### Selecting from crystals that contain chromium by maximum zone-centre phonon frequency without LO shift

The task is to find which of 12 crystals that contain chromium has a maximum zone-centre phonon frequency without LO shift of 198.25 cm⁻¹, within 20.00 cm⁻¹. The maximum zone-centre phonon frequency without LO shift is calculated for one candidate at a time with r2SCAN in the unnamed plane-wave code. Earlier calculations have already provided the volume per atom of these candidates. They are listed here.

| candidate | volume per atom (Å³) |
|---|---|
| Na3CrF6 (P-31c) | 13.4 |
| VCrNi8 (P4/m) | 10.6 |
| Cr2Tl (I4/mmm) | 14.9 |
| CrBiO3 (R32) | 12.8 |
| CrBO3 (R-3c) | 8.7 |
| Na3CrBr6 (P-31c) | 28.7 |
| CrFeO3 (R-3) | 9.8 |
| CrNi4 (I4/m) | 10.5 |
| Ta8Cr (I4/mmm) | 17.3 |
| CrBiO3 (R3c) | 11.9 |
| CrSi2 (P6_422) | 11.6 |
| TaCr2 (P6_3/mmc) | 13.7 |

To choose the next candidate, the workflow relies on earlier results for crystals that contain chromium: in these, a larger volume per atom mostly comes with a lower maximum zone-centre phonon frequency without LO shift. First up is CrFeO3, with a result of 656.61 cm⁻¹. Since the value is too high, we pick Cr2Tl, whose volume per atom is larger at 14.9 Å³. The calculation gives 341.92 cm⁻¹. A linear estimate based on the last two results points to a volume per atom of about 17.2 Å³. The nearest candidate still available is Ta8Cr, with 17.3 Å³. It gives 203.06 cm⁻¹. Its result is within the tolerance, so the search stops here with this crystal as the answer.